Which of these 15 crystals that contain titanium has an entropy at 298 K of 27.34 J/(K·mol of atoms), within 0.60 J/(K·mol of atoms)? The entropy at 298 K is calculated for one candidate at a time with PBEsol in VASP.

Earlier calculations give the volume per atom for each candidate:

```
candidate     structure  volume per atom (Å³)
ZrTi3H8          I4/mmm                   7.5
ZrTiN2             R-3m                  10.6
TiRu2Si          P4/mmm                  13.1
Hf3TiB8          P6/mmm                   9.4
TiOs          CsCl type                  14.3
TiNiSi     half-Heusler                  14.0
TiCd2SnO6            R3                  12.4
Ti2FeRe          P4/mmm                  13.7
TiTa2B6            R-3m                   8.8
Zr3TiO8            C222                  13.5
TiAlRu2          P4/mmm                  13.7
TiTc          CsCl type                  14.4
TiInN2           P4/mmm                  11.1
TiRh3        Cu3Au type                  13.7
Ti3Ru2Os          P-3m1                  14.2
```

Earlier results for crystals that contain titanium show that those with a larger volume per atom mostly have a higher entropy at 298 K. We use this to choose the next candidate. The search opens with TiTa2B6, whose entropy at 298 K is 12.90 J/(K·mol of atoms). The last result sits below the target. Next comes Ti2FeRe, with its larger volume per atom of 13.7 Å³, and it gives 27.26 J/(K·mol of atoms). This is the crystal we were looking for, so the search stops here.